Target: a density of 5.04 g/cm³ ± 0.01 g/cm³ for TiC (rock salt). The setting varied is strain along [001] under uniaxial stress, and each run is a PBEsol calculation in GPAW 26.7.0. The available settings are limited to -2, -1, 0, +1 and +2 %.

A first calculation at 0 % returns 5.01 g/cm³.

The value so far is too low. Since stretching a crystal usually lowers its density, the next run used −2 %, which gave 5.07 g/cm³.

On a straight-line estimate the target falls at about −1.0 %, so the next run is at the nearest setting, −1 %. It gives 5.04 g/cm³.

The result falls within the tolerance, which completes the search.